Among 10 crystals that contain nitrogen, find one with a band gap of 1.75 eV (tolerance 0.07 eV). Calculations: rev-vdW-DF2 in VASP, one candidate per run. All structures had been relaxed with PBEsol before these runs. The mean atomic mass is already known for each candidate:

```
candidate  structure  mean atomic mass (u)
ScAlN2         P-6m2                  25.0
Ca4InAuN2       Amm2                  62.5
YAlN2           P3m1                  36.0
Ca2InN          Cmcm                  52.2
Ta3CN2          Amm2                  97.1
ScInN2         P-6m2                  46.9
ZrSiGeN4          Cm                  35.4
ZrHfN2        P4/mmm                  74.4
ScAlInN3        P3m1                  38.1
NbN          WC type                  53.5
```

For crystals that contain nitrogen, previous calculations show mean atomic mass and band gap mostly moving in opposite directions: a higher mean atomic mass, a smaller band gap. The choice follows from that.

Starting with Ca2InN: 0.00 eV. Fell short. Next, ScAlN2, whose mean atomic mass is lower at 25.0 u, gives 1.75 eV. That is the one, so no further candidates need to be checked.